Which of 10 crystals that contain aluminium reaches a minimum direct gap of 1.801 eV, within 0.100 eV? Each candidate is calculated in turn with PBE in Quantum ESPRESSO. The volume per atom of each candidate, known from earlier calculations, is listed below.

| candidate | structure | volume per atom (Å³) |
|---|---|---|
| Sc4AlN5 | C2/m | 10.92 |
| AlGa3InAs5 | Imm2 | 24.81 |
| AlInO3 | R32 | 10.88 |
| K4LiAlF8 | C2/m | 15.42 |
| AlIn3SbP3 | Amm2 | 27.28 |
| Al2SbAs | P3m1 | 26.74 |
| Al3SbP2 | Imm2 | 23.56 |
| ZnAl2O4 | spinel | 9.78 |
| MgAl2Se4 | spinel | 22.79 |
| Sc3Al3Ga2N8 | P3m1 | 12.38 |

The choice is guided by earlier results for crystals that contain aluminium, in which the minimum direct gap is mostly smaller where the volume per atom is larger. The calculation for Al3SbP2, taken first, yields 0.772 eV. The result is too low, which points to a smaller volume per atom. The next candidate is therefore MgAl2Se4, with a volume per atom of 22.79 Å³, and it gives 1.838 eV. This crystal is therefore the one sought, found after two runs.